Goal: find the share of Se replaced by S at which CdPb3Te2Se2 (R-3m) has a density of 8.005 g/cm³, give or take 0.010 g/cm³. Method: PBEsol in VASP 6.6.1. The settings we could run are 0, 33.3, 50, 83.3 and 100 %. Nothing in between was computed.

Starting at 0 % gives 8.143 g/cm³. The value from the first run is too high, and that run used the end setting of the range. So the only settings worth trying are on the opposite side. With 33.3 % the result is 8.055 g/cm³. A linear estimate gives about 52 %. The closest available setting is 50 %, with 8.009 g/cm³. That meets the target of 8.005 g/cm³ within the tolerance. The search is finished.